This brief searches 8 crystals of three elements for a band gap of 0.663 eV within 0.100 eV. Candidates are calculated one by one with r2SCAN+rVV10 in the unnamed code. For each candidate, the mean nearest-neighbour distance from earlier calculations is as follows.

\begin{tabular}{lr}
\hline
candidate & mean nearest-neighbour distance (Å) \\
\hline
W2TeSe3 (P3m1) & 2.57 \\
Al3NiRu2 (Pmmm) & 2.51 \\
CdCN2 (R-3m) & 1.51 \\
Cu3AgO2 (R-3m) & 1.88 \\
H8C16S3 (P2\_12\_12\_1) & 1.25 \\
ZnPbTe2 (P3m1) & 2.75 \\
Cr3Co3Ir2 (P-6m2) & 2.48 \\
GaAg6Sn (P-6m2) & 2.89 \\
\hline
\end{tabular}

Earlier results suggest that, within crystals of three elements, the band gap is mostly smaller where the mean nearest-neighbour distance is larger. This informs the next choice.

The search starts with W2TeSe3, which gives 0.956 eV.

As the value is above the target, ZnPbTe2 is chosen next for its larger mean nearest-neighbour distance of 2.75 Å. It yields 0.627 eV.

The result for ZnPbTe2, 0.627 eV, meets the target of 0.663 eV.